### Finding the biaxial strain in the (001) plane that gives MgGeN2 (Pna2_1) a chosen mean nearest-neighbour distance

Using UPET 0.3.1 with PET-OMat-S, we search for the biaxial strain in the (001) plane giving MgGeN2 (Pna2_1) a mean nearest-neighbour distance of 1.942 Å, within 0.002 Å. Only the settings 0, +1, +2 and +3 % are available for runs.

Starting at 0 %, the calculation yields 1.929 Å. The value so far is too low. Since stretching a crystal usually moves its atoms apart, the next run uses +2 %, which gives 1.947 Å. The linear estimate from the last two runs is about +1.4 %. At +1 %, the nearest setting available, the result is 1.938 Å. No setting reaches the target. +1 % and +2 % are neighbours, and 1.942 Å lies between their results, yet neither falls within the tolerance. The closest is +1 %, with 1.938 Å, and a straight line between the two results meets the target at about +1.4 %.